## Search for a target effective electron mass among crystals of three elements

Question: which of the 15 crystals of three elements has an effective electron mass of 0.363 mₑ, within 0.020 mₑ? I calculate the effective electron mass with rVV10 in the unnamed code, one candidate at a time. The minimum direct gap of every candidate is known from earlier calculations. I list them here.

```
candidate          minimum direct gap (eV)
Ge3SnI8 (R-3m)                         1.7
Bi2SeO5 (Aem2)                         2.7
Al2TeSe (R3m)                          1.0
ZnSnO2 (P4mm)                          1.8
AuC2N3 (Cmcm)                          2.2
CaH6C2 (P2_1/c)                        3.1
CaSnO2 (P4mm)                          1.8
ZnGeO2 (P2_1/m)                        1.6
MgSnS2 (P4/nmm)                        1.0
Ge2TeSe (Pmc2_1)                       0.5
BiTeF (P6_3mc)                         1.2
ZnPb2Br6 (I4/mmm)                      1.8
BaSnO2 (Cmc2_1)                        1.4
TeH8C13 (P2/c)                         2.1
B6PN5 (R32)                            1.9
```

Among crystals of three elements, a larger minimum direct gap has mostly gone with a larger effective electron mass in earlier results, so I let the minimum direct gap guide my choice. For Ge2TeSe, the first candidate, the effective electron mass is 0.205 mₑ. Below target, so I go to Al2TeSe, with a larger minimum direct gap of 1.0 eV, and get 0.356 mₑ. This is the crystal I was looking for, and the search ends after two runs.